We want the biaxial strain in the (001) plane at which Ge2SiN4 (P2_1/m) has a band gap of 2.950 eV. A deviation of up to 0.020 eV is acceptable. The calculations use LDA in VASP 6.6.1. Only the settings 0, +1, +2 and +3 % are available for the calculations.

At 0 %, the calculation gives 3.088 eV. The first setting lies at the end of the range. Its value is too high. So the search continues on the one side that is left, with +1 %. This gives 2.951 eV. The tolerance is met. The search took two runs.